# Tuning the minimum direct gap of Ti2CO2 (I-4m2) by biaxial strain in the (110) plane

Target: a minimum direct gap of 0.810 eV (within 0.004 eV) for Ti2CO2 (I-4m2). The biaxial strain in the (110) plane is varied and each setting is calculated with LDA in CP2K. The crystal structures were relaxed beforehand with PBE+D3(BJ). The answer is limited to the computed settings, which are -2.4, -1.2, 0, +1.2 and +2.4 %.

Starting at +1.2 %, the run gives 0.799 eV. This is too low, and one run does not show which way to go, so a second run is made at 0 %. It gives 0.786 eV. Drawing a straight line through the last two runs puts the target near +2.2 %. The closest available setting is +2.4 %, which gives 0.810 eV. This satisfies the tolerance. No more settings are tried.

The table that follows lists each run described above, in order.

| strain (%) | minimum direct gap (eV) |
|---|---|
| 1.2 | 0.799 |
| 0 | 0.786 |
| 2.4 | 0.810 |